### Tuning the biaxial strain in the (0001) plane to reach a chosen mean nearest-neighbour distance in In4CdP4S (R3m)

Which biaxial strain in the (0001) plane brings the mean nearest-neighbour distance of In4CdP4S (R3m) to 2.5458 Å? We accept anything within 0.0020 Å. To find out, we run PET-OMat-S in UPET. There are runs at -1, 0, +1 and +2 %. Those are the only settings we can use.

Start with 0 %. The value comes out at 2.5562 Å. Right now we are too high. From physics, stretching a crystal usually moves its atoms apart. So the next run should use −1 %. That run gives 2.5455 Å. This meets the target 2.5458 Å within the tolerance. No more runs are needed. Interpolating between the runs, exactly 2.5458 Å would come at about −0.97 %.